**Setting the biaxial strain in the (001) plane to reach a wanted volume per atom for MnAu2 (I4/mmm)**

We want the biaxial strain in the (001) plane that brings the volume per atom of MnAu2 (I4/mmm) to 16.09 Å³, with a tolerance of 0.02 Å³. To find it, we run calculations with PBEsol in VASP at several settings. For this exercise, a calculation can be done at 0, +0.8, +1.6 and +2.4 %, but not in between or beyond these values.

As a starting point we take +1.6 %, which gives 16.19 Å³. With the result too high, we use a piece of physics: stretching a crystal usually gives it more volume. That puts the next setting at +0.8 %, and the calculation gives 16.08 Å³.

That is within the tolerance of the target, so no further runs are needed. An interpolation between the runs shows that exactly 16.09 Å³ would come at about +0.873 %.